### Finding a chosen formation energy among crystals that contain mercury

Here the question is which of 14 crystals that contain mercury gives a formation energy of −0.324 eV/atom. A deviation of 0.070 eV/atom is allowed. The formation energy is calculated candidate by candidate, using PBE in VASP 6.6.1. The table below shows the known mean atomic mass of each candidate.

| candidate | structure | mean atomic mass (u) |
|---|---|---|
| SrHgPBr | Pmm2 | 99.77 |
| K2HgSnBr6 | P4/mmm | 87.69 |
| TlCo9HgPb | I4mm | 95.21 |
| Mg2HgO3 | Immm | 49.53 |
| HgPSe2 | R-3m | 97.38 |
| GdCdHgPt | F-43m | 166.33 |
| HgSiO3 | R32 | 55.33 |
| Cd4Hg2TeS5 | P3m1 | 94.89 |
| MgZnCdHgSe4 | Pm | 89.82 |
| MnHgTe2 | R3m | 127.68 |
| Zn4Hg4Te4Se3S | Pm | 115.20 |
| AuHgPb8 | C222 | 205.52 |
| CaHgI2F2 | R-3m | 88.74 |
| Cd3HgSeS3 | Pm | 89.12 |

The choice is guided by earlier results. In crystals that contain mercury, the mean atomic mass and the formation energy mostly rise together. A higher mean atomic mass points to a higher formation energy.

The first calculation is for K2HgSnBr6. It gives a formation energy of −1.113 eV/atom. The result is below the target. A crystal with a higher mean atomic mass is needed. MnHgTe2 has a mean atomic mass of 127.68 u, and it gives −0.123 eV/atom. A linear estimate from the last two results gives a mean atomic mass of about 119.56 u. Zn4Hg4Te4Se3S is nearest among those left. Its mean atomic mass is 115.20 u, and it gives −0.327 eV/atom. This crystal meets the target of −0.324 eV/atom. The search is complete.